This search asks which of 9 crystals of three elements has a linear thermal expansion coefficient at 300 K of 21 ×10⁻⁶/K to within 1 ×10⁻⁶/K. Candidates are calculated one by one with PBEsol, using Quantum ESPRESSO. The bulk modulus of each candidate is known from previous calculations and is given in the table.

| candidate | structure | bulk modulus (GPa) |
|---|---|---|
| Cs2HgO2 | I4/mmm | 24 |
| ScHfN2 | P4/mmm | 257 |
| HfNbB4 | Pmmm | 282 |
| Mg2RuH6 | Fm-3m | 80 |
| RbKCl2 | P4/mmm | 18 |
| LiScAl6 | Fm-3m | 80 |
| CaSb2O6 | P-31m | 103 |
| Ba2PCl | R-3m | 31 |
| Cd3HgSe4 | P-43m | 52 |

For crystals of three elements, earlier results suggest that as the bulk modulus rises, the linear thermal expansion coefficient at 300 K tends to fall. That helps in choosing which candidate to try.

First we calculate Cs2HgO2 and obtain 31 ×10⁻⁶/K. The result is above the target. Next is CaSb2O6, with a higher bulk modulus of 103 GPa, which gives 7 ×10⁻⁶/K. A linear estimate from the last two results places the target near a bulk modulus of 57 GPa. The closest remaining candidate is Cd3HgSe4, with 52 GPa. It gives 3 ×10⁻⁶/K. The result for Cd3HgSe4 moved away from the target, against the rule of thumb. So the bulk modulus is not all that counts. We continue the search. We need a higher value, so we choose Ba2PCl with its lower bulk modulus of 31 GPa. It gives 20 ×10⁻⁶/K. This crystal meets the target of 21 ×10⁻⁶/K, so the search stops after four runs.